The question here is at which share of N replaced by C the density of states near the Fermi level of TiN (rock salt) reaches 0.399 states/eV per atom, within 0.010 states/eV per atom. We answer it with PBEsol calculations in the unnamed code. Runs can be done at 0, 25, 50, 75 and 100 %, but not at any setting in between or beyond.

A first calculation at 100 % yields 0.159 states/eV per atom. Starting at one end of the range gave a value below what we want. From here the search can only go one way, so we try 75 %. The result is 0.227 states/eV per atom. That moved in the right direction without getting there, so we go on to 50 % and get 0.307 states/eV per atom. Drawing a straight line through the last two points puts the target near 21 %, so we run at 25 %, the closest setting available, and get 0.351 states/eV per atom. The direction was right, but the step fell short. Continuing to 0 % gives 0.396 states/eV per atom. This result is close enough, so no further runs are needed.